Target: a band gap of 5.764 eV, within 0.200 eV, among 12 crystals that contain silicon. Calculations are PBE in GPAW, one candidate per run. I list the known mean atomic mass of every candidate here:

```
candidate	structure	mean atomic mass (u)
Ni4SiGe	C2/m	55.9
SiO2	Pna2_1	20.0
ZrSi2N4	Cc	29.1
Zr3Ru2WSi3	Amm2	82.7
SiP2O7	P6_3/m	20.2
SiGePbN4	Pm	52.0
OsSi	CsCl type	109.2
Si2GeC	Pm	35.2
Pd5PtSi2Ge	Amm2	95.1
Si3Sn	R3	50.7
SiGeSn4O8	P3m1	50.3
ZnSiO3	C2/m	28.3
```

Previous results for crystals that contain silicon link a higher mean atomic mass with a smaller band gap in most cases, and I choose the next candidate with that in mind. Starting with Pd5PtSi2Ge, I get a band gap of 0.000 eV. The result is below the target, so I picked SiO2, with a lower mean atomic mass of 20.0 u. Result: 5.648 eV. This is within tolerance, so the search ends here after two runs.